The question here is at which share of As replaced by Sb the mean nearest-neighbour distance of AlGa3In2As6 (Cm) reaches 2.636 Å, within 0.010 Å. Calculations with PET-OMat-S in UPET are used to answer it. Within this work, runs are possible at 0, 16.7, 66.7, 83.3 and 100 % and at no other settings.

The first run, at 16.7 %, gives 2.547 Å. The value is too low. Which way to move is not yet known from one run, so 83.3 % is tried next and gives 2.669 Å. From a straight line through the last two points, about 65 % should reach the target. Running at the nearest setting, 66.7 %, gives 2.632 Å. Here the tolerance is met, and the search stops after three runs in total.